**Locating the biaxial strain in the (0001) plane that gives TaNbC2 (R-3m) a chosen Fermi velocity**

For TaNbC2 (R-3m), the question is which biaxial strain in the (0001) plane gives a Fermi velocity of 7.469 ×10⁵ m/s, to within 0.030 ×10⁵ m/s. It is answered with PBE calculations in the unnamed plane-wave code. Runs can be performed only at -3, -1.5, 0, +1.5 and +3 %.

The search starts at 0 %, which gives 7.319 ×10⁵ m/s.

This lies below the target, and one point gives no direction. A second run at -3 % returns 7.613 ×10⁵ m/s.

From the last two runs, a linear estimate places the target at roughly -1.5 %. The run at -1.5 %, the nearest setting, yields 7.477 ×10⁵ m/s.

This is within the tolerance, so the search ends.